Here's a search for the thickness of a film with (100) faces at which ZnCdO2 (Pmn2_1) has a minimum direct gap of 2.158 eV (tolerance 0.020 eV). All runs are HSE06@PBE, done in GPAW. The atomic positions and cells were relaxed with PBEsol first, and the calculations here were run on those structures. Runs are limited to 5.1, 6.8, 8.5 and 10.2 Å, and no other settings are available.

I started at 5.1 Å and got 2.547 eV. That first value was too high, and because it came from the setting at the edge of the range, there's just one direction left to try. 6.8 Å came next and gave 2.422 eV. Right direction, not enough distance. Going further to 10.2 Å gives 2.170 eV. This one is inside the tolerance, which ends the search.